The goal is a crystal with a density of 6.250 g/cm³, within 0.200 g/cm³, from a pool of 9 crystals of space group P-3m1. Calculations with vdW-DF-cx, run in SIESTA, check the candidates one by one. The mean atomic masses of all candidates are known from the start:

```
candidate  mean atomic mass (u)
Cu5Au3Sb8                117.67
WMoS4                     68.01
FeMo2                     82.58
In2TeSe                  109.05
Al3Cu2                    41.61
Hf2TiTe6                 130.05
K2PdC2                    41.73
HfTa2SiC2                 98.75
Y2O3                      45.16
```

Within crystals of space group P-3m1, earlier results link a higher mean atomic mass to a higher density in most cases. That link steers the choice.

We begin with HfTa2SiC2. Its density comes out as 12.224 g/cm³.

The result is too high. Aiming lower, we pick a candidate with a lower mean atomic mass, namely Al3Cu2 with 41.61 u, and obtain 4.632 g/cm³.

If the last two results are joined by a straight line, the target falls at a mean atomic mass of roughly 53.79 u. Of the remaining crystals, Y2O3 (45.16 u) is nearest, and it yields 5.596 g/cm³.

The result is too low. Aiming higher, we pick a candidate with a higher mean atomic mass, namely WMoS4 with 68.01 u, and obtain 6.375 g/cm³.

The value lies within the tolerance, which makes this crystal the answer to the search.